Finding the pressure at which NbCrN2 (R-3m) reaches a set lattice parameter c

For NbCrN2 (R-3m) I look for the pressure that brings the lattice parameter c to 13.96 Å, give or take 0.02 Å, using PBEsol in Quantum ESPRESSO. The settings available to me are 0, 5, 10, 15 and 20 GPa, and no others.

The first setting I try is 0 GPa. Result: 14.18 Å. The last result is too high, and pressure usually shortens the lattice parameters. I therefore chose 5 GPa as the next setting. Result: 14.06 Å.

A straight line through the last two runs reaches the target at about 9.2 GPa. The nearest available setting is 10 GPa, which gives 13.95 Å. This is close enough to 13.96 Å, and the search ends.